Target: a Young's modulus of 57.5 GPa for CdAs2 (I4_122), give or take 1.0 GPa. The setting to find is the share of As replaced by P. Calculations are done with PBEsol in the unnamed plane-wave code. The available settings are 0, 25, 50, 75 and 100 %. There are no runs at any other setting.

At 100 %, the result is 72.0 GPa. Too high at an extreme setting means the search can only move one way. The next run uses 75 % and returns 66.8 GPa.

A linear estimate from the last two runs gives about 30 %. The closest available setting is 25 %, and it gives 57.4 GPa. That is within the tolerance, so the search stops here.